Among 10 crystals of four elements, one with a band gap of 1.0 eV, within 0.2 eV, is wanted. Calculations with r2SCAN in GPAW treat one candidate at a time. Previous calculations supply the formation energy for all candidates. They are listed below.

| candidate | structure | formation energy (eV/atom) |
|---|---|---|
| NiIrSiGe | Pmm2 | -0.321 |
| CuAgAu2Sn2 | Immm | -0.042 |
| AlGaFe2Co4 | P4/mmm | -0.341 |
| PtIrSiGe | Pm | -0.608 |
| RbSn2P3O12 | R-3 | -2.238 |
| Cs2Tl2Br3Cl3 | Fmm2 | -1.493 |
| Al3Ga3In2As8 | C2 | -0.488 |
| Sr2HfPbO6 | C2/m | -2.782 |
| KIn2SbC | P4mm | 0.411 |
| BaCaHf2O6 | Pmm2 | -3.570 |

Among crystals of four elements, a higher formation energy has in earlier results mostly gone together with a smaller band gap. The search draws on this tendency. The search starts with CuAgAu2Sn2. The result is 0.0 eV. This is too low, so a crystal with a lower formation energy comes next. It is Al3Ga3In2As8, with a formation energy of -0.488 eV/atom, and it gives 1.0 eV. This meets the target of 1.0 eV within the tolerance. The crystal sought has been found after two runs.